### Setting the lattice parameter a of NbWSi4 (C2/m) by adjusting the share of Si replaced by Ga

I search for the share of Si replaced by Ga at which the lattice parameter a of NbWSi4 (C2/m) comes to 8.6861 Å, accepting a deviation of 0.0050 Å. Each run is a PET-OMat-S calculation in UPET. For the calculations, I am limited to 0, 4.17, 8.33 and 12.5 %.

The first run, at 4.17 %, gives 8.7141 Å. This is too high, and one run does not tell me which way to go, so I try 0 %. It gives 8.6839 Å. This satisfies the tolerance, so no further run is needed.